The task was to find a crystal with a formation energy of -2.1348 eV/atom, within 0.0500 eV/atom, among 13 crystals that contain bismuth. Calculations used PBE in CP2K 2026.2, one crystal after another.

The table shows the volume per atom of the candidates, as found in earlier calculations.

```
candidate	structure	volume per atom (Å³)
Ba3BiAs	P6_3/mmc	45.04
Bi6Sb2AsPCl2O8	P1	19.74
CuBiCl4	Cmmm	26.50
Bi2Sb2Te5Se	Pm	34.77
NaBiO2	R-3m	15.84
GePbBiP	R3m	32.05
In4BiAsP2	R3m	30.67
In3Ag3BiSb	Pm	25.74
LiBiO2	R-3m	14.02
TaBiSe4	Cm	28.96
GeBiSbS4	I-4m2	24.80
Na2Sr6BiSbO12	R-3	15.82
Ga2In2BiP3	Cm	26.58
```

Earlier results for crystals that contain bismuth showed a pattern. Those with a larger volume per atom mostly had a higher formation energy. This guided the choice.

We started with GeBiSbS4. It gave -0.1341 eV/atom. That was too high. So a crystal with a smaller volume per atom came next: Na2Sr6BiSbO12, with 15.82 Å³. It gave -2.1639 eV/atom. This crystal met the target of -2.1348 eV/atom. The search ended.